Adjusting pressure to reach a chosen volume per atom in Sb4P3I3 (Pm)

Goal: a volume per atom of 26.642 Å³ (tolerance 0.100 Å³) for Sb4P3I3 (Pm), by adjusting the pressure. Method: PBEsol in VASP. Only the settings 0, 1, 2, 3 and 4 GPa are open to me for calculations.

Starting point: 0 GPa, result 28.855 Å³. At this point the result is too high. I know that pressure lowers the volume per atom, so the next setting to try is 1 GPa. It gave 27.671 Å³. A straight line through the last two runs reaches the target at about 1.9 GPa. The nearest available setting is 2 GPa, which gave 26.891 Å³. I continued in the same direction to 4 GPa, since the previous step had not gone far enough. It gave 25.746 Å³. I chose 3 GPa, which lies between 2 GPa and 4 GPa, because the target falls between their results. It gave 26.272 Å³. This search stops without a setting that meets the tolerance. The target of 26.642 Å³ falls between the results of the adjacent settings 2 GPa and 3 GPa, and neither is close enough. The best available is 2 GPa, which gave 26.891 Å³. A linear estimate between them places the target at about 2.4 GPa.